Finding the biaxial strain in the (001) plane that gives LaFe2P2 (I4/mmm) a chosen density of states near the Fermi level

What biaxial strain in the (001) plane gives LaFe2P2 (I4/mmm) a density of states near the Fermi level of 0.76 states/eV per atom, within 0.01 states/eV per atom? PBE calculations in CP2K 2026.2 provide the answer. Calculations are available only at -1.6, -0.8, 0, +0.8 and +1.6 %.

Starting at 0 %, the value is 0.71 states/eV per atom.

Too low, but a single run gives no direction. A second run at -0.8 % gives 0.73 states/eV per atom.

By a straight line through the last two points the target lies at about -2.00 %. The run at -1.6 %, nearest to it, gives 0.77 states/eV per atom.

This meets the target of 0.76 states/eV per atom within the tolerance after three runs.